**Finding the strain along [0001] under uniaxial stress that gives CuI (wurtzite) a target mean nearest-neighbour distance**

We look for the strain along [0001] under uniaxial stress at which CuI (wurtzite) has a mean nearest-neighbour distance of 2.5867 Å, within 0.0005 Å, using MACE-MPA-0+D3(BJ) calculations in MACE 0.3.16. Calculations are available only at the following settings: -0.8, 0, +0.8 and +1.6 %.

A first calculation at 0 % yields 2.5833 Å. The value so far is too low. Since stretching a crystal usually moves its atoms apart, the next run moves to +1.6 %, which gives 2.5903 Å. A straight line through the last two runs reaches the target at about +0.78 %. The nearest available setting is +0.8 %, which gives 2.5869 Å. Here the result meets the tolerance, and the search ends.